Search for a target shear modulus among crystals of space group Pm

The search covers 12 crystals of space group Pm, with the goal of a shear modulus of 30 GPa to within 1 GPa. Candidates are calculated one by one with Stillinger-Weber as implemented in LAMMPS.

From earlier calculations, the mean nearest-neighbour distance is known for every candidate. The values are shown below.

| candidate | mean nearest-neighbour distance (Å) |
|---|---|
| Zn2CdHgSe2S2 | 2.4370 |
| Cd10Te3Se5S2 | 2.6157 |
| ZnCd3SeS3 | 2.4555 |
| Zn5HgTe6 | 2.6493 |
| Cd4Te2SeS | 2.6235 |
| Zn2Hg4Te3S3 | 2.5347 |
| ZnCd2HgTe4 | 2.7238 |
| Zn3Cd3Te4Se2 | 2.5965 |
| Zn5HgS6 | 2.3555 |
| Cd10Te8SeS | 2.7240 |
| Zn3Cd2HgS6 | 2.4011 |
| Zn3HgSe4 | 2.4712 |

Earlier results for crystals of space group Pm show that those with a larger mean nearest-neighbour distance mostly have a lower shear modulus. This guides the choice of candidates.

For the first candidate, Zn5HgTe6, the calculated shear modulus is 20 GPa. The result lies below the target, so the search turns to Zn2CdHgSe2S2, whose mean nearest-neighbour distance of 2.4370 Å is smaller. Its calculated value is 31 GPa. Since this result is within the tolerance of the target value, the search among the candidates is complete.